Among 11 crystals that contain palladium, which one reaches a maximum zone-centre phonon frequency without LO shift of 350.5 cm⁻¹, within 6.0 cm⁻¹? Candidates are calculated one by one with SevenNet-0 in SevenNet. The table lists the known mean atomic mass for each candidate.

```
candidate        structure  mean atomic mass (u)
BaPd2BiSb             Pmm2                 136.2
Ta3Pd8Si             P-6m2                 118.5
InNiCuPd              Pmmm                  85.9
AgPd               WC type                 107.1
Li4AuPd3Pb4           C222                 114.4
PdRuSiGe            Pmn2_1                  77.1
Al2Cu2Au3Pd2          P3m1                 109.4
KInPd         half-Heusler                  86.8
InCuAuPd              P3m1                 120.4
Ni3PdSiGe3              Pm                  66.1
LuPd3           Cu3Au type                 123.6
```

The choice is guided by a trend seen in earlier results for crystals that contain palladium: a higher mean atomic mass mostly goes with a lower maximum zone-centre phonon frequency without LO shift. First up is AgPd, which gives 185.4 cm⁻¹. Since the result is below the target, I picked Ni3PdSiGe3, with a lower mean atomic mass of 66.1 u, and got 350.0 cm⁻¹. It falls within the tolerance, so the crystal has been found.